Out of 16 crystals that contain germanium, we want the one with a minimum direct gap of 0.87 eV, within 0.10 eV. Calculations use PBE in VASP and treat one candidate at a time. Earlier calculations give the formation energy of each candidate, as listed in the table below.

| candidate | formation energy (eV/atom) |
|---|---|
| ZnGeO2 (Cmmm) | -0.99 |
| TiGeO3 (Amm2) | -2.20 |
| GeSn4Te4S (R3m) | -0.25 |
| Lu2SiGeO7 (Pm) | -2.93 |
| ZrGe2N4 (R3m) | -0.31 |
| ZrTiGe2O8 (P-42m) | -2.24 |
| KNaGeAs2 (Ima2) | -0.33 |
| Zr2HfGeO8 (Cm) | -2.97 |
| CaLi2GeO4 (I-42m) | -2.25 |
| KAgGeF6 (F-43m) | -2.27 |
| Li4SiGeTe6 (Cm) | -0.52 |
| GeSnO4 (Pmmm) | -1.55 |
| GeSnTeS (R3m) | -0.23 |
| ZrSi2GeO8 (P3m1) | -2.57 |
| LaTiAlGeO6 (F-43m) | -2.67 |
| ZnGeN2 (R-3m) | 0.25 |

What we know from crystals that contain germanium is that a higher formation energy tends to come with a smaller minimum direct gap. The choice of candidates follows from this.

For ZrTiGe2O8, the first crystal we calculate, the minimum direct gap is 1.47 eV.

That is too high, so the next candidate has a higher formation energy: TiGeO3, with -2.20 eV/atom. It gives 2.36 eV.

Against the expected trend, TiGeO3 takes us further from the target. The formation energy alone does not decide the outcome, and we go on. A candidate with a higher formation energy should bring the value down. The next one is ZnGeO2, whose formation energy is -0.99 eV/atom, and it gives 0.88 eV.

So this is the crystal we were looking for.